Using PET-OMat-S in UPET 0.3.1, I calculated the Debye temperature for one candidate at a time, to find which of 12 crystals of two elements reaches 464.15 K within 10.00 K.

For all candidates the mean atomic mass was already available, as follows:

```
candidate  structure  mean atomic mass (u)
Ni2Bi3         P-3m1                 148.9
Co9Rh           Amm2                  63.3
Nb15In         Pm-3m                  94.3
CaLi2       P6_3/mmc                  18.0
Li2Pt         P6/mmm                  69.7
Ta5Mo3           R32                 149.1
TlI        rock salt                 165.6
GeSb       rock salt                  97.2
VNi2            Immm                  56.1
Fe4B3           C2/c                  36.5
Sn3N4           P31c                  58.9
Y2Se3           Immm                  82.9
```

In earlier results for crystals of two elements, the mean atomic masses and Debye temperatures mostly move in opposite directions, a higher mean atomic mass going with a lower Debye temperature. I used this when choosing among the candidates.

The first candidate was Li2Pt, for which the Debye temperature came out as 264.60 K. As the value was too low, I moved to Fe4B3, whose mean atomic mass of 36.5 u is lower. It gave 722.60 K. Joining the last two results by a straight line suggests a mean atomic mass of about 55.2 u. I took VNi2 (56.1 u), the nearest of those left, and obtained 465.15 K. This is the crystal I was looking for, so the search ends here.